Biaxial strain in the (010) plane as a route to a target density in Si3Sn (Fmm2)

At which biaxial strain in the (010) plane does the density of Si3Sn (Fmm2) reach 3.40 g/cm³, within 0.01 g/cm³? Calculations with SevenNet-l3i5 in SevenNet 0.13.0 answer this. Runs can only be done at -1.5, -0.75, 0, +0.75 and +1.5 %.

The first run, at 0 %, gives 3.37 g/cm³. So far the result is too low. It is known that stretching a crystal usually lowers its density. This points to −1.5 % as the next setting, which gives 3.43 g/cm³. A straight line through the last two runs reaches the target at about −0.75 %. The nearest available setting is −0.75 %, which gives 3.40 g/cm³. This result is close enough to the target, so no further run is needed.